This search determines which of 10 crystals of space group Cmcm reaches a density of states near the Fermi level of 0.448 states/eV per atom within 0.010 states/eV per atom. The density of states near the Fermi level is obtained with LDA in GPAW 26.7.0, for one candidate per run.

The following table gives the mean atomic mass of every candidate, which is available in advance.

| candidate | mean atomic mass (u) |
|---|---|
| PtWSi | 135.7 |
| BaGe | 105.0 |
| In | 114.8 |
| ZrPt | 143.2 |
| TiSi2 | 34.7 |
| HfSi2 | 78.2 |
| GaRe3 | 157.1 |
| SrPb | 147.4 |
| ZrSi2 | 49.1 |
| HfGe2 | 107.9 |

Earlier results for crystals of space group Cmcm show that those with a higher mean atomic mass mostly have a higher density of states near the Fermi level. This guides the choice of candidates.

Starting with GaRe3, the calculation yields a density of states near the Fermi level of 0.531 states/eV per atom. Above target. Selecting a lower mean atomic mass: PtWSi, mean atomic mass 135.7 u, result 0.614 states/eV per atom. Contrary to the guiding assumption, PtWSi gives a value further from the target. Mean atomic mass alone does not account for the result. Further candidates are calculated. To lower the result, HfSi2 is chosen, whose mean atomic mass is lower (78.2 u). Its value is 0.229 states/eV per atom. From a linear estimate, the target corresponds to a mean atomic mass near 110.9 u. HfGe2, with 107.9 u, is the nearest remaining choice and gives 0.265 states/eV per atom. The value is too low. In, with its higher mean atomic mass of 114.8 u, is calculated next and yields 0.453 states/eV per atom. The search is complete: the crystal sought has been identified after five runs.